## Finding the biaxial strain in the (001) plane that sets the mean nearest-neighbour distance of HfC (rock salt)

The aim is to find the biaxial strain in the (001) plane at which HfC (rock salt) has a mean nearest-neighbour distance of 2.3003 Å within 0.0030 Å, using PBE calculations in CP2K. Runs are available only at -2.4, -1.6, -0.8 and 0 %.

The search starts at 0 %, where the value is 2.3197 Å.

Because stretching a crystal usually moves its atoms apart, a value that is too high calls for a move toward -0.8 %. That run gives 2.3011 Å.

This is within the tolerance, and the search ends.